The pressure at which Si3P4 (P6_3/m) attains a given mean nearest-neighbour distance

The question is at which pressure the mean nearest-neighbour distance of Si3P4 (P6_3/m) reaches 2.2432 Å, within 0.0008 Å. Calculations with PBE in GPAW 26.7.0 answer it. No settings other than 0, 0.5, 1, 1.5 and 2 GPa were accessible to the calculations.

The search starts at 1 GPa, which gives 2.2505 Å.

It is known that pressure usually brings the atoms closer together. As the current value is too high, the next run uses 2 GPa and gives 2.2430 Å. The result meets the target of 2.2432 Å within the tolerance, so the search stops here.